We look for the share of Ga replaced by B at which the mean nearest-neighbour distance of GaP (zinc blende) reaches 2.126 Å within 0.020 Å, and answer this with PBE calculations in VASP. Calculations are possible at 0, 25, 50, 75 and 100 % and at no intermediate or further settings.

The first run, at 0 %, gives 2.384 Å.

A first result above the target at the outermost setting leaves only one direction open. The search therefore turns to 25 % and finds 2.175 Å.

This moves toward the target without reaching it, so the next run lies further on, at 75 %. It gives 2.057 Å.

The last two runs, joined by a straight line, point to about 46 %. At 50 %, the nearest available setting, the result is 2.122 Å.

With this value inside the tolerance, no further run is needed.